The task was to determine at which strain along [100] under uniaxial stress SrO2 (I4/mmm) has a density of 4.44 g/cm³ to within 0.01 g/cm³. I answered it with MACE-MPA-0 runs in MACE. Only the settings -2, -1, 0, +1 and +2 % are open to me for calculations.

Starting point: -1 %, result 4.51 g/cm³. The value so far is too high. Since stretching a crystal usually lowers its density, I moved to +1 %, which gave 4.47 g/cm³.

From a straight line through the last two runs I expected the target near +2.5 %. The run at +2 %, the nearest setting, gave 4.44 g/cm³. The result lies within the tolerance of the target, so no further runs are needed.

I summarize the runs in the table that follows, keeping the order in which they were run.

| strain (%) | density (g/cm³) |
|---|---|
| -1 | 4.51 |
| 1 | 4.47 |
| 2 | 4.44 |